This search covers 8 crystals of space group R3m that contain selenium. The goal is a band gap of 0.38 eV, within 0.04 eV. Candidates are calculated one at a time with RPBE in VASP. Before these calculations, all structures were relaxed with PBEsol.

The following table gives the known mean atomic mass of every candidate.

```
candidate     mean atomic mass (u)
RbYb2TlSe2S2                107.25
ZnHgTeSe                    118.14
Zn2SeS                       60.45
Pb5Te2Se2S                  148.12
Hf4SeS7                      84.78
Tl3AsSe3                    132.14
ZnCdTeSe                     96.09
Sn4SeS7                      64.85
```

The choice is guided by earlier results for crystals of space group R3m that contain selenium. In those, the mean atomic mass and the band gap mostly move in opposite directions. A higher mean atomic mass therefore points to a smaller band gap.

First comes ZnCdTeSe. The calculated band gap is 0.92 eV.

The last result is too high. We therefore try Tl3AsSe3, whose mean atomic mass of 132.14 u is higher. This gives 0.41 eV.

This is the crystal we were looking for. The search stops here.